The effective electron mass of crystals of space group Fm-3m: a search for a target value

Out of 15 crystals of space group Fm-3m, we look for a crystal whose effective electron mass comes to 0.546 mₑ, allowing 0.030 mₑ. Its effective electron mass is computed candidate by candidate with r2SCAN in the unnamed code. Each candidate's band gap is available from earlier calculations, and the table that follows sets these values side by side.

```
candidate,band gap (eV)
Cs3As,1.25
K2TaBiO6,1.14
Cs3Bi,0.80
Mg2TaAlO6,2.47
K3MoF6,2.29
Sr6ZrO8,4.33
TiSnPb2O6,3.11
MnZnF6,2.59
Zn6SnO8,1.74
ZrGe2SnO6,1.91
Cs3Sb,1.28
Ba2TaBiO6,3.01
K2LiSbI6,1.96
Cs2LiYCl6,5.46
K2TaSbO6,3.36
```

In earlier results for crystals of space group Fm-3m, a larger band gap has mostly been accompanied by a larger effective electron mass. We use this trend to decide which of the candidates to examine. Taking Cs3Bi first, we obtain 0.159 mₑ. Since the value lies below the target, we turn to a crystal with a larger band gap, namely K3MoF6 with 2.29 eV, and obtain 0.575 mₑ. Because this result meets the target of 0.546 mₑ within the tolerance, this crystal is the one the search was after.